### Screening crystals of four elements for a target band gap

Candidates: 10 crystals of four elements. Target band gap 1.380 eV ± 0.100 eV. One calculation per candidate, LDA, ABINIT 10.8.3. Relaxation was done separately, with PBEsol. Candidates with their known mean atomic mass:

```json
[
  {"candidate": "BaZr2PbO6", "structure": "Pmm2", "mean atomic mass (u)": 62.3},
  {"candidate": "BaTi2SnO6", "structure": "P4/mmm", "mean atomic mass (u)": 44.8},
  {"candidate": "Li6HS2Br", "structure": "C2", "mean atomic mass (u)": 18.7},
  {"candidate": "BaSrTi2O6", "structure": "Fm-3m", "mean atomic mass (u)": 41.7},
  {"candidate": "Zr2Hf2CN3", "structure": "R3m", "mean atomic mass (u)": 74.2},
  {"candidate": "Al2GaInO6", "structure": "R3", "mean atomic mass (u)": 33.5},
  {"candidate": "HfTiPb2O6", "structure": "P4/mmm", "mean atomic mass (u)": 73.7},
  {"candidate": "Sc2ZnSnO6", "structure": "P-6m2", "mean atomic mass (u)": 37.0},
  {"candidate": "WMoSiC", "structure": "P31m", "mean atomic mass (u)": 80.0},
  {"candidate": "Ba2ZrTiO6", "structure": "P4/mmm", "mean atomic mass (u)": 51.0}
]
```

The choice of candidates relies on earlier results for crystals of four elements, in which a higher mean atomic mass has mostly come with a smaller band gap.

Run 1, Li6HS2Br: band gap 2.955 eV. Above target, so higher mean atomic mass next: BaTi2SnO6, mean atomic mass 44.8 u, gives 1.445 eV. This crystal fits. No further candidates checked.